The aim is to find the pressure at which BaSrTiSnO6 (Pmmm) has a volume per atom of 12.91 Å³, to within 0.03 Å³. Calculations were performed with rigid-ion Morse using LAMMPS. Results exist for the settings 0, 2.5, 5 and 7.5 GPa only. Intermediate settings were not computed.

A first calculation at 0 GPa gives 13.08 Å³. As pressure lowers the volume per atom, and the value obtained so far was too high, the search continued with 2.5 GPa. The result was 12.89 Å³. This is within the tolerance, and the search ends here.